**Maximum zone-centre phonon frequency without LO shift across crystals of space group Cmmm: looking for a match to the target**

Using PET-OMat-S in UPET, the maximum zone-centre phonon frequency without LO shift was calculated for one candidate at a time, to find which of 11 crystals of space group Cmmm reaches 258 cm⁻¹, within 20 cm⁻¹.

We already know the mean atomic mass for all candidates, as shown below.

| candidate | mean atomic mass (u) |
|---|---|
| SnTeO4 | 51.7 |
| MnFe2Co | 56.4 |
| TaV2W3 | 139.1 |
| Fe5Ni | 56.3 |
| Fe2CoPd | 69.3 |
| AlGa4InN6 | 42.1 |
| NbFeO4 | 35.5 |
| NbVSi2 | 50.0 |
| AlInFe4B4 | 40.8 |
| YNiPb3 | 153.8 |
| Hf3PbSe8 | 114.5 |

Among crystals of space group Cmmm, a higher mean atomic mass has mostly gone with a lower maximum zone-centre phonon frequency without LO shift in earlier results, and the search uses this.

First in line is AlInFe4B4. Its maximum zone-centre phonon frequency without LO shift is 921 cm⁻¹. Above the target, so the search turns to a higher mean atomic mass. For YNiPb3, with a mean atomic mass of 153.8 u, the result is 230 cm⁻¹. A linear estimate from the last two results points to a mean atomic mass near 149.2 u. The closest remaining candidate is TaV2W3, at 139.1 u, which yields 253 cm⁻¹. This crystal meets the target of 258 cm⁻¹ and is the one we wanted. The search took three runs.